At which share of In replaced by Al does GaIn3Sb2As2 (Pmm2) reach a lattice parameter c of 6.155 Å, within 0.020 Å? I worked this out with PBE+D3(BJ) calculations in SIESTA 5.4.2. Runs are possible at 0, 33.3, 66.7 and 100 % and at no setting in between.

I started at 66.7 %, which gave 6.027 Å.

Too low, but with only one run I couldn't tell which way to move. A second run at 100 % gave 5.933 Å.

Drawing a straight line through the last two results puts the target near 21 %, so I went to the closest setting, 33.3 %, and got 6.164 Å.

Since that falls inside the tolerance, no further runs were needed. In total it took three runs.